We sought, among 12 crystals that contain ruthenium, a crystal with a formation energy of -0.70 eV/atom to within 0.03 eV/atom. Candidates were calculated one after another with r2SCAN+rVV10 using the unnamed code. The known values of the mean atomic mass for the candidates are given in the following table.

```
candidate           mean atomic mass (u)
MnRu5Sn6 (C2/m)                      106
Al2CoRu (P4/mmm)                      53
Al4Ni3Ru (P4/mmm)                     48
IrRu3O8 (Immm)                        52
Al5Ru (I4/mcm)                        39
PtRu3 (Cu3Au type)                   125
ZrTaNbRu3 (P4mm)                     111
TaCo2Ru (P4/mmm)                     100
CoRu5Sn6 (C2/m)                      106
Co2NiRuSi8 (Pmmm)                     42
RuWN (P4/nmm)                        100
NiRuGe (P4/nmm)                       77
```

For crystals that contain ruthenium, earlier results indicate that the formation energy is mostly higher where the mean atomic mass is higher. The search made use of this relation.

1. The first candidate, CoRu5Sn6, gives a formation energy of -0.05 eV/atom.
2. Since the result is too high, Al4Ni3Ru, whose mean atomic mass is lower at 48 u, was calculated next, giving -0.71 eV/atom.

This crystal thus satisfies the target of -0.70 eV/atom within the tolerance and is the one sought.